At which biaxial strain in the (001) plane does the volume per atom of Sn (I4_1/amd) reach 29.69 Å³, within 0.06 Å³? We answer this with PBE calculations in SIESTA 5.4.2. The workflow accepts only -1, 0, +1 and +2 % as settings, so the answer has to come from this list.

At 0 %, the first calculation yields 28.90 Å³. The current value is too low. Physics tells us that stretching a crystal usually gives it more volume. On that basis we pick +1 % next and get 29.33 Å³. A straight line through the last two points meets the target at roughly +1.8 %. At +2 %, the nearest setting, we get 29.73 Å³. This lies within the tolerance, so the search stops here after three runs.